Strain along [0001] under uniaxial stress as a control on the band gap of MgZnO2 (P3m1)

The study seeks the strain along [0001] under uniaxial stress at which MgZnO2 (P3m1) has a band gap of 1.646 eV, within 0.005 eV. We run WC in Elk to find it. Before these calculations, we relax the crystal structures with PBEsol. Runs are available at -3, -1.5, 0, +1.5 and +3 % and at no other setting.

We start at 0 % and obtain 1.713 eV. The value lies above the target. With only one run, the direction is unclear, so a second run at −1.5 % follows and gives 1.736 eV. From the last two runs, a linear estimate puts the target at about +4.4 %. The run at +3 %, the nearest available setting, returns 1.647 eV. The value is close enough to the target, so the search concludes after three runs.

The table that follows summarizes the runs above, ordered as we make them.

```
strain (%)  band gap (eV)
0                   1.713
−1.5                1.736
3                   1.647
```